### Data for crystals with the cubic Laves structure: locating a given density

Among 9 crystals with the cubic Laves structure, one with a density of 4.0 g/cm³ is wanted, to within 0.2 g/cm³. The density is obtained for each candidate in turn with TPSS, using VASP.

Known values of mean atomic mass for the candidates are as follows.

```
candidate  mean atomic mass (u)
KP2                          34
KSn2                         92
KPb2                        151
CaGa2                        60
KBi2                        152
ZrV2                         64
CaAl2                        31
TiV2                         50
HfV2                         93
```

For crystals with the cubic Laves structure, previous results indicate that the mean atomic mass and the density tend to rise together, a higher mean atomic mass mostly accompanying a higher density. The next candidate is chosen with this in mind.

The first calculation, for ZrV2, yields 6.6 g/cm³. This is too high, so the next candidate has a lower mean atomic mass: CaAl2, with 31 u. It gives 2.5 g/cm³. A linear estimate from the last two results places the target at a mean atomic mass of about 43 u. The nearest remaining candidate is TiV2, at 50 u, which yields 5.7 g/cm³. A straight line through the last two results puts the target at a mean atomic mass of about 40 u. Of the candidates left, KP2 comes closest (34 u), and it gives 2.7 g/cm³. The search ends here without a result. By the rule applied and the data gathered, the mean atomic mass of the wanted crystal ought to lie between 34 u and 50 u. No remaining candidate has a value in this window. The closest approach was 2.7 g/cm³, for KP2.